The question is at which biaxial strain in the (001) plane the mean nearest-neighbour distance of HfSi2GeO8 (Imm2) reaches 1.7992 Å, within 0.0005 Å. Calculations with PBEsol in VASP 6.6.1 answer it. Runs are available only at -2, -1, 0, +1 and +2 %.

Starting at 0 %, the calculation gives 1.8069 Å. So far the result is too high. Because stretching a crystal usually moves its atoms apart, the search moved to -2 %. That run gave 1.7994 Å. This is within the tolerance of the target, so the search stops.